Finding a crystal with a wanted electron affinity among films with (10-10) faces that contain fluorine

Which of 8 films with (10-10) faces that contain fluorine has an electron affinity of 6.82 eV, within 0.20 eV? We calculate the electron affinity for one candidate at a time with HSE06@PBE in GPAW 26.7.0. The geometries come from an earlier relaxation with PBEsol.

Earlier calculations give the band gap of each candidate:

| candidate | crystal structure | film | band gap (eV) |
|---|---|---|---|
| LuF3(10-10) | P-3m1 | 6.7 Å | 9.536 |
| Li2HfF6(10-10) | P-31m | 8.6 Å | 9.687 |
| GaF3(10-10) | R-3c | 5.7 Å | 6.009 |
| SrCa2F6(10-10) | P-3m1 | 6.8 Å | 8.053 |
| BaCa2F6(10-10) | P-3m1 | 14.0 Å | 7.555 |
| Ba3Cl5F(10-10) | – | 14 Å, F at the surface | 6.234 |
| LiAuF6(10-10) | R-3 | 5.8 Å | 2.876 |
| K2GeF6(10-10) | P-3m1 | 9.7 Å | 8.313 |

A guide for films with (10-10) faces that contain fluorine: when the band gap is larger, the electron affinity is mostly smaller. Earlier results show this. We start with Li2HfF6(10-10), which gives 0.91 eV. The result falls short of the target, so a smaller band gap is needed. LiAuF6(10-10) has 2.876 eV and gives 6.90 eV. So this crystal is the one. The search took two runs.